# Pressure required for a given lattice parameter a of AuSbO2 (R-3m)

For AuSbO2 (R-3m), the pressure is varied until the lattice parameter a equals 3.595 Å within 0.009 Å. Each run uses PBEsol in VASP. Runs are possible only at the following settings: 0, 2.5, 5 and 10 GPa.

A first calculation at 10 GPa gives 3.418 Å. So far the result is too low. It is known that pressure usually shortens the lattice parameters. The next setting is therefore 2.5 GPa, and it yields 3.554 Å. A straight line through the two latest results gives about 0.2 GPa. The nearest setting that can be used is 0 GPa. It gives 3.600 Å. That lies within the tolerance, so no further run is needed. Total: three runs.